# Setting the minimum direct gap of Ge2SiN4 (I-42d) through adjustment of the biaxial strain in the (001) plane

The aim is to find the biaxial strain in the (001) plane at which the minimum direct gap of Ge2SiN4 (I-42d) reaches 2.746 eV, to within 0.010 eV. This is answered with PBEsol calculations in VASP 6.6.1. Calculations can be run only at the following settings: -1.5, -1, -0.5 and 0 %.

A first calculation at 0 % returns 2.679 eV. The first run was made at one end of the range of settings, and its value came out too low. Only settings on one side of it therefore remain, so -0.5 % was run next, giving 2.750 eV. That lies within tolerance of the target of 2.746 eV, and the search stops after two runs.